### A target ionisation energy among films that contain tantalum

For 11 films that contain tantalum, the question is which one has an ionisation energy of 9.2 eV, give or take 0.1 eV. The ionisation energy of each candidate is calculated in turn with HSE06@PBE in GPAW. For the crystal structures, a prior relaxation with PBE was used.

From earlier calculations, the candidates have the following values of the band gap.

| candidate | crystal structure | film | band gap (eV) |
|---|---|---|---|
| Ba2LaTaO6(010) | C2/m | 9.2 Å | 3.631 |
| Ta2O5(110) | Cmmm | 14.9 Å | 4.132 |
| TaBiO4(110) | I4_1/amd | 10.6 Å | 4.387 |
| YTaO4(100) | P2_1 | 10.3 Å | 4.894 |
| Na2TaNbO6(11-20) | R-3 | 11.1 Å | 4.630 |
| LuTaO4(001) | P2/c | 10.5 Å | 5.351 |
| TaGaO4(010) | Pmc2_1 | 15.0 Å | 4.677 |
| Ba2YTaO6(110) | Fm-3m | 6.0 Å | 3.581 |
| MgTa2O6(100) | P4_2/mnm | 9.5 Å | 5.082 |
| Li2TaNbO6(11-20) | R-3 | 10.4 Å | 5.141 |
| MgTaNbO6(100) | P4_2nm | 9.5 Å | 4.830 |

Among films that contain tantalum, a larger band gap has mostly gone with a higher ionisation energy in earlier results, and the search uses this as a guide. First in line is TaGaO4(010), with an ionisation energy of 8.8 eV. The result falls short of the target. Moving to a larger band gap, the next candidate is MgTaNbO6(100) (4.830 eV), which gives 9.2 eV. This is the crystal that was looked for, so the search ends here.